## Finding the biaxial strain in the (0001) plane at which GaIn3Se2S2 (P3m1) reaches a target band gap

The question is at what biaxial strain in the (0001) plane the band gap of GaIn3Se2S2 (P3m1) equals 1.82 eV, give or take 0.03 eV. Each run is an HSE06@PBE calculation in GPAW. The geometries used here had been relaxed with PBE+D3(BJ) first. The choice is limited to -3, -2, -1 and 0 %. Settings in between can't be run.

The search begins at 0 %, with a result of 1.26 eV.

Too low on the first run, at the edge of the range. Only one direction is left to search. With −2 %, the result is 1.65 eV.

The linear estimate from the last two runs is about −2.9 %. The closest available setting is −3 %, and it gives 1.83 eV.

This meets the target, and we stop.